PET-OMat-S calculations in UPET 0.3.1 are used to find at which strain along [0001] under uniaxial stress the minimum optical phonon frequency of MgSiO3 (R-3) equals 250.38 cm⁻¹, within 2.00 cm⁻¹. Calculations can be carried out only at the following settings: -2, -1, 0, +1 and +2 %.

The search starts at 0 %, which gives 266.48 cm⁻¹. Too high so far. With only one run the direction is unknown, so -2 % is tried next and gives 281.18 cm⁻¹.

Next, a linear estimate through the last two runs gives about +2.2 %, so the run is made at +2 %, the nearest available. It gives 250.49 cm⁻¹. The search is complete, since this value is within the tolerance.